For NaAlSi (P4/nmm), the thickness of a film with (100) faces yielding a mean nearest-neighbour distance of 2.7117 Å to within 0.0030 Å is sought. PBEsol calculations with GPAW 26.7.0 are used for this purpose. Only the settings 4.1, 8.2, 12.3 and 16.4 Å were accessible to the calculations.

At 4.1 Å, a value of 2.5947 Å is obtained. The value from the first run at an extreme setting was found to be too low, which left settings on one side only. 8.2 Å was taken next and gave 2.6909 Å. The direction is confirmed but the distance is too short, so the next run is placed at 12.3 Å. It results in 2.7031 Å. Since the target has not yet been reached, the setting is moved further in the same direction to 16.4 Å, where 2.7110 Å is obtained. With this value, the target of 2.7117 Å is reached within the tolerance after four runs, and the search was stopped.

The runs are summarized below in chronological order.

```json
[
  {"thickness (Å)": 4.1, "mean nearest-neighbour distance (Å)": 2.5947},
  {"thickness (Å)": 8.2, "mean nearest-neighbour distance (Å)": 2.6909},
  {"thickness (Å)": 12.3, "mean nearest-neighbour distance (Å)": 2.7031},
  {"thickness (Å)": 16.4, "mean nearest-neighbour distance (Å)": 2.7110}
]
```